### The band gap across crystals of three elements: finding a match

Here the question is which crystal among 11 crystals of three elements reaches a band gap of 1.27 eV, within 0.10 eV. We calculate the band gap candidate by candidate with LDA in GPAW 26.7.0. The crystal structures used here had been relaxed beforehand with r2SCAN. Below you find the mean atomic mass of each candidate, taken as known before the search starts.

<table>
<tr><th>candidate</th><th>mean atomic mass (u)</th></tr>
<tr><td>SnSeS (C2)</td><td>77</td></tr>
<tr><td>MgPbS2 (P4/mmm)</td><td>74</td></tr>
<tr><td>LuScO3 (R-3c)</td><td>54</td></tr>
<tr><td>Ga2SbP (R3m)</td><td>73</td></tr>
<tr><td>InBN2 (P-6m2)</td><td>38</td></tr>
<tr><td>CaGaPt (Pnma)</td><td>102</td></tr>
<tr><td>ScBiO3 (R3m)</td><td>60</td></tr>
<tr><td>NbAl3Mo4 (P4/mmm)</td><td>70</td></tr>
<tr><td>CsClO3 (R3m)</td><td>43</td></tr>
<tr><td>MgGeO3 (Cmcm)</td><td>29</td></tr>
<tr><td>Sc2Ti2O7 (Fd-3m)</td><td>27</td></tr>
</table>

We can guide the search with a trend seen in earlier results for crystals of three elements: where the mean atomic mass is higher, the band gap is mostly smaller.

We start with CaGaPt, whose band gap comes out as 0.00 eV.

Because the value is below the target, we look for a lower mean atomic mass and take SnSeS (77 u). Its result is 1.29 eV.

This crystal is therefore the one we were looking for, and the search ends here.